I looked for the strain along [11-20] under uniaxial stress at which Si3SnPbC3 (P3m1) has a uniaxial stress of -3.5 GPa, within 0.7 GPa. The runs used rev-vdW-DF2 in VASP. Keep in mind that the settings are limited to -3, -1.5, +1.5 and +3 %.

First I tried -3 %. The result was -7.6 GPa.

We are too low at this point. It is known that more stretching needs more tensile stress. That points to +1.5 %, which gives 2.9 GPa.

A linear estimate from the last two runs puts the target near -1.2 %. I used -1.5 %, the closest setting available. The result was -3.6 GPa.

This lies within the tolerance of the target. The search took three runs.